For BaPb3O4 (I4mm), we search for the strain along [100] under uniaxial stress that brings the electronic permittivity to 5.32 within 0.01. Each run is an r2SCAN calculation in the unnamed code. Keep in mind that calculations can be run only at -0.75, 0, +0.75 and +1.5 %, so the answer has to be one of these settings.

The first run, at 0 %, gives 5.35.

Too high so far. We need a second point to see the trend, and a run at -0.75 % gives 5.32.

This is within the tolerance, so the search ends here.